Calculations with PW91 in PySCF 2.15.1 are used to locate the biaxial strain in its plane at which SnBiSbTe4 (single layer) has an electron affinity of 4.199 eV, within 0.040 eV. The crystal structures used in these calculations had previously been relaxed with PBE. Calculations are available only at -3, -1.5, 0, +1.5 and +3 %.

Beginning at +1.5 %, the calculation returns 4.648 eV. This is too high, and a single run does not show which direction lowers it, so a second run is made at 0 %. It gives 4.431 eV.

From a linear estimate through the last two points, the target lies at about -1.6 %. The next run therefore uses -1.5 % and gives 4.206 eV. The value falls within the tolerance, which ends the search after three runs.